Finding the strain along [110] under uniaxial stress that gives SiC (zinc blende) a target volume per atom

Target: a volume per atom of 10.616 Å³ ± 0.008 Å³ for SiC (zinc blende). The setting varied is strain along [110] under uniaxial stress, and each run is a PBE calculation in VASP. The available settings are limited to -0.75, 0, +0.75 and +1.5 %.

At 0 %, the starting point, the result is 10.499 Å³. The value so far is too low. Since stretching a crystal usually gives it more volume, the next run used +1.5 %, which gave 10.610 Å³. That lies close enough to 10.616 Å³, and the search stops after two runs.